Among 10 crystals of space group P3m1, the aim is to find one with a maximum zone-centre phonon frequency without LO shift of 1202.07 cm⁻¹, within 20.00 cm⁻¹, calculating one candidate at a time with PET-MAD-S 1.6 in UPET.

Already known for all candidates, the mean atomic mass is collected in the table below.

```
candidate    mean atomic mass (u)
Ge3C                        57.48
MgZnHgS3                    64.41
Sc5BN6                      26.64
MgPb2SeS2                   96.97
Al5GeSn2                    55.62
MgZn2BeTe4                  84.31
AlIn2As2N                   70.08
MgBeHg2Te4                 118.11
Mg2Cd2HgSe5                 86.89
Hg6Se5S                    135.87
```

Among crystals of space group P3m1, a higher mean atomic mass has mostly gone with a lower maximum zone-centre phonon frequency without LO shift in earlier results, and the choice of candidates follows this. First, Hg6Se5S is calculated, giving a maximum zone-centre phonon frequency without LO shift of 239.38 cm⁻¹. Since the value is too low, a crystal with a lower mean atomic mass is chosen next. This is Sc5BN6, with 26.64 u, and it gives 1204.91 cm⁻¹. Here the tolerance is met, and this crystal is the one that was looked for.